## A search among crystals of four elements for a given maximum zone-centre phonon frequency without LO shift

Among 8 crystals of four elements, one with a maximum zone-centre phonon frequency without LO shift of 642 cm⁻¹ (tolerance 10 cm⁻¹) is sought. Candidates are calculated one after the other with PET-OMat-S in UPET.

The table below gives the volume per atom of the candidates, as obtained in earlier calculations.

\begin{tabular}{lrr}
\hline
candidate & structure & volume per atom (Å³) \\
\hline
HfVWC3 & P3m1 & 10.645 \\
In2Cu2SeS3 & C2 & 22.572 \\
Sr2TiMnO6 & P4/mmm & 11.953 \\
Ti2Al9Ni2Cu2 & P3m1 & 15.656 \\
TiPdTe2S2 & P2/m & 23.119 \\
ZrCr2MoN4 & P3m1 & 9.952 \\
Cd6TeSe4S & P3m1 & 30.260 \\
LaBi2ClO4 & P4/mmm & 18.397 \\
\hline
\end{tabular}

Since earlier results for crystals of four elements show that a larger volume per atom mostly goes with a lower maximum zone-centre phonon frequency without LO shift, the volume per atom serves as a guide in this search.

For In2Cu2SeS3, the first crystal calculated, the result is 292 cm⁻¹. Since the value is too low, the next candidate is ZrCr2MoN4, with a smaller volume per atom of 9.952 Å³. Its result is 638 cm⁻¹. This is the crystal that was looked for, so the search ends here.